Which of the crystals that contain hafnium had the wanted maximum atomic spin moment

The goal was to find, among 12 crystals that contain hafnium, a crystal with a maximum atomic spin moment of 1.131 μB, give or take 0.100 μB. Candidates were calculated one by one with r2SCAN in the unnamed code. Before these calculations, the crystal structures had been relaxed with PBE.

Below are the candidates together with their density of states near the Fermi level, as found in earlier calculations.

| candidate | structure | DOS within 0.2 eV of the Fermi level (states/eV per atom) |
|---|---|---|
| HfCdCu2O4 | P-3m1 | 0.36 |
| ScHf2V | Pmm2 | 0.83 |
| HfFe5Ge2Sn2 | Cm | 0.53 |
| BaHfFe2O6 | P4/mmm | 0.43 |
| SrHfTi2O6 | R32 | 0.30 |
| BaHfTi2O6 | R32 | 0.30 |
| HfRuPb2O6 | P4/mmm | 0.23 |
| HfVCr4C4 | C2/m | 0.66 |
| SmHfSi | I4/mmm | 1.68 |
| HfFeGe | P-62m | 0.72 |
| HfTi2PbO6 | R32 | 0.31 |
| Sr2HfRuO6 | C2/m | 0.28 |

This rule held for crystals that contain hafnium in earlier results: those with a higher density of states near the Fermi level mostly had a larger maximum atomic spin moment. It shaped the order of the search. The calculation for SmHfSi, the first candidate, gave 5.671 μB. Since the value was above the target, HfFe5Ge2Sn2 was tried next, with a lower density of states near the Fermi level of 0.53 states/eV per atom. The result was 2.783 μB. The value was too high, pointing to a lower density of states near the Fermi level. The next candidate, HfRuPb2O6 with 0.23 states/eV per atom, gave 1.210 μB. This crystal met the target, and the search ended there.